**Selecting from crystals of space group Cmcm for a required density**

The aim is to find which of 13 crystals of space group Cmcm has a density of 7.52 g/cm³ to within 0.40 g/cm³. Candidates are taken one at a time and calculated with r2SCAN in the unnamed plane-wave code.

Each candidate's mean atomic mass is already available and is shown in the table.

| candidate | mean atomic mass (u) |
|---|---|
| YAl2N3 | 30.8 |
| ZrCu2 | 72.8 |
| C | 12.0 |
| MoB | 53.4 |
| WO3 | 58.0 |
| Li2CrO4 | 18.6 |
| TaB | 95.9 |
| HfB | 94.7 |
| Cu2AgSn | 88.4 |
| CoSO4 | 25.8 |
| Ta3Mo | 159.7 |
| V3Ru | 63.5 |
| VGa | 60.3 |

Earlier results for crystals of space group Cmcm show that those with a higher mean atomic mass mostly also have a higher density. We used this to guide the choice of candidates.

The first candidate is YAl2N3, and its density comes out as 4.72 g/cm³.

The result is below the target. We therefore pick WO3, whose mean atomic mass is higher at 58.0 u, and obtain 6.89 g/cm³.

A linear estimate from the last two results gives a mean atomic mass of about 65.9 u. The closest remaining candidate is V3Ru, at 63.5 u. It gives 8.01 g/cm³.

To bring the value down, we take VGa, which has a lower mean atomic mass (60.3 u). This gives 7.20 g/cm³.

This crystal therefore meets the requirement, which completes the search after four runs.